Using the unnamed code and r2SCAN+D3(BJ)-ATM, the effective hole mass of 11 crystals that contain phosphorus is calculated one candidate at a time until a value of 0.241 mₑ within 0.020 mₑ is found.

Earlier calculations give the minimum direct gap of every candidate, as listed in the following table.

<table>
<tr><th>candidate</th><th>minimum direct gap (eV)</th></tr>
<tr><td>SrCdSn2P4 (I-4)</td><td>0.5</td></tr>
<tr><td>CaCdSn2P4 (I-4)</td><td>1.2</td></tr>
<tr><td>Al3CuP2Se2 (P-4m2)</td><td>1.2</td></tr>
<tr><td>MgCdSn2P4 (I-4)</td><td>1.4</td></tr>
<tr><td>In7AsP6 (Cm)</td><td>0.9</td></tr>
<tr><td>P4S3O3 (C2)</td><td>2.6</td></tr>
<tr><td>AsPO4 (Cmcm)</td><td>1.7</td></tr>
<tr><td>GaP (wurtzite)</td><td>1.8</td></tr>
<tr><td>Al3AsP2 (P3m1)</td><td>2.9</td></tr>
<tr><td>In4SbP3 (P-43m)</td><td>0.4</td></tr>
<tr><td>Al2InSbP2 (P3m1)</td><td>1.0</td></tr>
</table>

Earlier results for crystals that contain phosphorus show that those with a larger minimum direct gap mostly have a larger effective hole mass. For crystals that contain phosphorus, this is used to guide the choice. The effective hole mass of GaP, taken first, comes out as 0.288 mₑ. With the result too high, AsPO4 is calculated next, as its minimum direct gap of 1.7 eV is smaller. The value obtained is 0.579 mₑ. A step away from the target is seen for AsPO4, against the rule of thumb. The minimum direct gap is thus not all that matters. The search is resumed. As the last value lies above the target, In7AsP6, with a smaller minimum direct gap of 0.9 eV, follows. It yields 0.154 mₑ. With the result too low, CaCdSn2P4 is calculated next, as its minimum direct gap of 1.2 eV is larger. The value obtained is 0.331 mₑ. The last two results, joined by a straight line, point to a minimum direct gap of about 1.0 eV. The candidate Al2InSbP2, with 1.0 eV, lies closest and gives 0.251 mₑ. This crystal is therefore the one sought, and the search ends after five runs.